# Search for a target band gap among crystals that contain phosphorus

Target: a band gap of 1.7 eV (tolerance 0.2 eV) among 9 crystals that contain phosphorus. I run G0W0@PBE in VASP on one candidate after another. The geometries come from an earlier relaxation with PBEsol. The candidates with their known mean atomic mass:

| candidate | mean atomic mass (u) |
|---|---|
| Mg3P2 (P-3m1) | 26.97 |
| Al4SbP3 (P-43m) | 40.33 |
| AlIn3P4 (Cm) | 61.92 |
| Ga2In2As3P (Pm) | 78.10 |
| Al4As3P (P3m1) | 45.46 |
| Al4SbAs2P (P-42m) | 51.31 |
| GaPN2O (Cm) | 28.94 |
| GaPO4 (I-4) | 27.45 |
| KPTeH2O3 (Cm) | 30.96 |

I go by a trend from earlier results for crystals that contain phosphorus: the ones with a higher mean atomic mass mostly have a smaller band gap.

The first crystal I calculate is GaPN2O, with a band gap of 5.9 eV.

Too high. I switch to a higher mean atomic mass, choosing AlIn3P4 at 61.92 u: 1.8 eV.

It matches 1.7 eV within the tolerance, so this is the crystal I wanted.